Control of the biaxial strain in the (11-20) plane to set the band gap of Al2In3P5 (R3m)

Calculations with PBEsol (VASP 6.6.1) are used to find the biaxial strain in the (11-20) plane that brings the band gap of Al2In3P5 (R3m) to 0.589 eV, within 0.030 eV. Calculations are available only at the following settings: -3, -2, -1 and 0 %.

Starting at 0 %, the calculation returns 1.142 eV. An extreme setting was tried first. Its result was too high, which leaves only the settings on one side of it. Of these, −2 % is run next and gives 0.799 eV. A straight line through the last two runs reaches the target at about −3.2 %. The nearest available setting, −3 %, gives 0.601 eV. The target of 0.589 eV is thus reached within tolerance after three runs.